Using PBE in Quantum ESPRESSO, we search for the pressure that brings the maximum atomic spin moment of MnGa (P4/mmm) to 2.420 μB, accepting any result within 0.006 μB. The available settings are 0, 3, 6 and 9 GPa, and any answer must come from this list.

Our first calculation was done at 0 GPa. It gives 2.543 μB.

The first run already used the setting at the end of the range, and its value came out too high. Only settings on one side remain, so the next run used 6 GPa, which gave 2.455 μB.

A linear estimate from the two most recent runs gives about 8.4 GPa. The nearest available setting is 9 GPa, which yields 2.422 μB.

The value is within the tolerance, and we stopped the search at this point, after three runs in total.